The aim is to find the biaxial strain in the (110) plane at which the volume per atom of Sr2HfTiO6 (I4/m) reaches 12.90 Å³, within 0.02 Å³. Calculations with PBEsol in VASP 6.6.1 answer this. Only the settings 0, +0.8, +1.6 and +2.4 % were available for the runs.

At 0 %, the calculation yields 12.61 Å³. The value obtained so far is too low. Since stretching a crystal usually gives it more volume, the search moves to +1.6 %. This run gives 12.90 Å³. This is close enough to the target value of 12.90 Å³. The search therefore ends.